Among 10 crystals that contain magnesium, the question is which has a band gap of 2.7 eV, within 0.2 eV. To answer it, candidates are calculated in turn with TPSS in VASP 6.6.1. Before these calculations, the structures had been relaxed with another method, PBEsol.

Each candidate's mean atomic mass is known from the start and appears in the following table.

\begin{tabular}{lr}
\hline
candidate & mean atomic mass (u) \\
\hline
Mg6SiSn2 (Immm) & 45.7 \\
MgMoO4 (I4\_1/amd) & 30.7 \\
MgSiO3 (C2/m) & 20.1 \\
MgSiN2 (Pna2\_1) & 20.1 \\
MgZnO2 (R3m) & 30.4 \\
Mg5Cd3S8 (Cmm2) & 44.7 \\
Sr2MgWO6 (P4/mbm) & 47.9 \\
Mg2TaMoO6 (R3) & 42.2 \\
Mg2ZrTiO6 (Pmm2) & 28.4 \\
MgHgS2 (P6\_3mc) & 72.3 \\
\hline
\end{tabular}

Within crystals that contain magnesium, the band gap has mostly been smaller where the mean atomic mass is higher, according to earlier results. This rule, limited to crystals that contain magnesium, steers the choice of candidates.

For Mg6SiSn2, the first candidate, the calculated band gap is 0.0 eV.

The value is too low. A lower mean atomic mass should help, so MgSiO3 (20.1 u) is next. Its result is 4.7 eV.

The last two points, on a straight line, reach the target at a mean atomic mass near 31.0 u. The nearest candidate still untried is MgMoO4 (30.7 u), which gives 3.8 eV.

A straight line through the last two results puts the target at a mean atomic mass of about 43.7 u. Of the candidates left, Mg5Cd3S8 comes nearest (44.7 u), and it gives 2.6 eV.

This crystal meets the target of 2.7 eV, and the search stops after four runs.